**The formation energy of crystals of space group P4/mmm and the search for a specified value**

The task is to identify which of 9 crystals of space group P4/mmm has a formation energy of −0.56 eV/atom, within 0.10 eV/atom. The formation energy is calculated with r2SCAN in VASP, one candidate at a time. For each candidate, the mean nearest-neighbour distance is available from earlier calculations. The values are as follows.

| candidate | mean nearest-neighbour distance (Å) |
|---|---|
| HfNbV2N4 | 2.158 |
| LaPb2Bi | 3.441 |
| Al2TeS | 2.776 |
| ScTaCd2O6 | 2.099 |
| Ba4Ti5PbO15 | 2.153 |
| KYZr2O6 | 2.205 |
| AlInP2 | 2.645 |
| Al5Ni | 2.635 |
| KHf2InO6 | 2.177 |

Since earlier results for crystals of space group P4/mmm show a higher formation energy mostly where the mean nearest-neighbour distance is larger, the candidates are chosen with this in view.

1. The first calculation, for KYZr2O6, gives −3.42 eV/atom.
2. The value is below the target. A larger mean nearest-neighbour distance is therefore sought, and LaPb2Bi (3.441 Å) is calculated next, giving −0.58 eV/atom.

This crystal therefore meets the target of −0.56 eV/atom, and the search concludes after two runs.